### Finding the strain along [001] under uniaxial stress that gives HfCrCuSe4 (P2/m) a wanted volume per atom

Here we search for the strain along [001] under uniaxial stress that gives HfCrCuSe4 (P2/m) a volume per atom of 19.551 Å³, within 0.020 Å³, using PBEsol in VASP. Only the settings -2, -1, 0, +1 and +2 % are available for runs.

We start at 0 % and get 19.478 Å³.

Because stretching a crystal usually gives it more volume, a value that is too low points to +1 %. That run gives 19.560 Å³. This is within the tolerance, so the search stops here.